Finding the biaxial strain in the (110) plane that gives Zn2SeS (P-4m2) a chosen minimum direct gap

Task: find the biaxial strain in the (110) plane that brings the minimum direct gap of Zn2SeS (P-4m2) to 1.87 eV. The result may deviate by 0.01 eV. We compute with revPBE+D3 in SIESTA. The available settings are 0, +0.8, +1.6 and +2.4 %. No others can be used.

At 0 %, the first run yields 2.00 eV.

An extreme setting was tried first. The value there is too high. Only one direction is left open. Setting +1.6 % is run next. It yields 1.87 eV.

This is close enough. The search is complete after two runs.